**Selecting from crystals of space group R-3m by Fermi velocity**

We have 10 crystals of space group R-3m and want one with a Fermi velocity of 6.32 ×10⁵ m/s, allowing 0.10 ×10⁵ m/s. Calculations with PBE in GPAW 26.7.0 are made for one candidate at a time. Before these calculations, the structures were relaxed with a different method, PBEsol.

The following table gives the mean atomic mass of all candidates, known before the search begins.

| candidate | mean atomic mass (u) |
|---|---|
| NiSnTe2 | 108.15 |
| LuNbC2 | 72.97 |
| ZnCdSe2 | 83.93 |
| VMoN2 | 43.73 |
| HgSnS2 | 95.86 |
| TaSiC2 | 58.26 |
| CdNiTe2 | 106.58 |
| ZrWN2 | 75.77 |
| Fe2TeO | 63.82 |
| GaCo | 64.33 |

Earlier results for crystals of space group R-3m show that those with a higher mean atomic mass mostly have a higher Fermi velocity. We use this to guide the choice. First we calculate VMoN2 and find 4.08 ×10⁵ m/s. The value lies below the target. Moving to a higher mean atomic mass, we calculate ZrWN2, whose mean atomic mass is 75.77 u, and get 6.29 ×10⁵ m/s. The search is finished, since this crystal comes close enough to 6.32 ×10⁵ m/s. It took two runs.